Calculations with MACE 0.3.16 at the MACE-MPA-0 level were used to find the strain along [111] under uniaxial stress for which the volume per atom of ZnS (zinc blende) lies within 0.02 Å³ of 20.37 Å³. Only a fixed set of settings could be run, namely -1.5, -0.75, 0, +0.75 and +1.5 %.

My first calculation was made at 0 % and gave 20.21 Å³.

It is known that stretching a crystal usually gives it more volume. Because the current value was too low, this pointed to +0.75 % as the next setting, and the run there gave 20.29 Å³.

A straight line through the last two runs reaches the target at about +1.50 %. The nearest available setting is +1.5 %, and it gave 20.38 Å³.

The result meets the target of 20.37 Å³ within the tolerance, which ended the search after three runs.